Calculations with RPBE in the unnamed plane-wave code are used to determine the volume per atom at which Zr (fcc) has a pressure of 13.4 GPa, within 1.0 GPa. Because the runs were restricted to 20.96, 21.913, 22.866, 23.818, 24.771, 25.724 and 26.677 Å³, intermediate settings are not considered here.

A first calculation is made at 24.771 Å³ and gives -3.0 GPa.

As the result is too low and a smaller volume means a higher pressure, the search moves to 22.866 Å³. That run gives 3.8 GPa.

A straight line through the last two runs reaches the target at about 20.18 Å³. The nearest available setting is 20.96 Å³, which gives 13.4 GPa.

With this value inside the tolerance, no further runs are needed.

The following table collects every run described in this article, arranged in the sequence in which it was performed.

| volume per atom (Å³) | pressure (GPa) |
|---|---|
| 24.771 | -3.0 |
| 22.866 | 3.8 |
| 20.96 | 13.4 |